Finding, among films that contain vanadium, a crystal that meets a required surface energy

The question here is which of 8 films that contain vanadium has a surface energy of 3.353 J/m², within 0.100 J/m². The surface energy is calculated with r2SCAN+rVV10 in the unnamed code, for one candidate at a time. Earlier calculations provide the mean nearest-neighbour distance for every candidate, as collected below.

| candidate | crystal structure | film | mean nearest-neighbour distance (Å) |
|---|---|---|---|
| NbVO5(010) | Cm | 5.5 Å | 1.735 |
| V8N(100) | P4_2/mnm | 12.9 Å | 2.196 |
| TaVO5(010) | P2_1/m | 9.3 Å | 1.778 |
| YVO4(101) | I4_1/a | 13.7 Å | 1.804 |
| LuVO4(110) | I4_1/amd | 5.0 Å | 1.786 |
| MgVO3(010) | Cmcm | 5.1 Å | 1.814 |
| VCoCu(010) | Imm2 | 14.0 Å | 2.441 |
| BiVO4(100) | P4/nbm | 5.6 Å | 1.799 |

Among films that contain vanadium, a larger mean nearest-neighbour distance has mostly gone together with a higher surface energy in earlier results. The search makes use of this tendency.

Taking MgVO3(010) as the first candidate, we obtain a surface energy of 0.975 J/m².

This is too low, so a crystal with a larger mean nearest-neighbour distance comes next: VCoCu(010), whose mean nearest-neighbour distance is 2.441 Å. It gives 3.363 J/m².

The calculation for VCoCu(010) gives 3.363 J/m², which meets the target, so VCoCu(010) is the crystal sought.